# Searching among crystals that contain nitrogen for a given band gap

Among 8 crystals that contain nitrogen, we seek one whose band gap is 1.480 eV, to within 0.100 eV. Each candidate is calculated in turn with LDA, using GPAW 26.7.0. All structures entered the calculations in the form obtained from an earlier relaxation with PBE. Each candidate's mean atomic mass is known already, and the table below lists it.

| candidate | structure | mean atomic mass (u) |
|---|---|---|
| Sc2Ga3InN6 | Amm2 | 41.50 |
| ZrTaNb4N6 | P3m1 | 60.65 |
| Si2GeN4 | Pm | 26.40 |
| ZrHfN2 | P4/mmm | 74.43 |
| Ga2In4As4PN | C222 | 78.62 |
| Zn2SiGeN4 | Pc | 35.94 |
| TaMoN2 | P-6m2 | 76.23 |
| AlGa5N6 | P3m1 | 38.30 |

Earlier results for crystals that contain nitrogen show that those with a higher mean atomic mass mostly have a smaller band gap. This guides the choice of the next candidate. The first calculation, for ZrTaNb4N6, yields a band gap of 0.000 eV. The value lies below the target, which points to a crystal with a lower mean atomic mass. For Zn2SiGeN4, with 35.94 u, the result is 2.561 eV. The last two results suggest, on a straight line, a mean atomic mass of about 46.37 u. We therefore calculate Sc2Ga3InN6, whose mean atomic mass of 41.50 u is the closest remaining, and obtain 0.500 eV. Assuming a straight-line relation between the last two results, we arrive at a mean atomic mass of about 38.86 u. Taking AlGa5N6, at 38.30 u the nearest remaining, we find 2.102 eV. Let us summarize the search. Following its rule and the results gathered, one expects the desired crystal to have a mean atomic mass no lower than 38.30 u and no higher than 41.50 u. Inspection of the remaining candidates shows that none has a mean atomic mass in this interval, so the search yields no crystal. For comparison, AlGa5N6 gave the closest value, 2.102 eV, over the four runs carried out.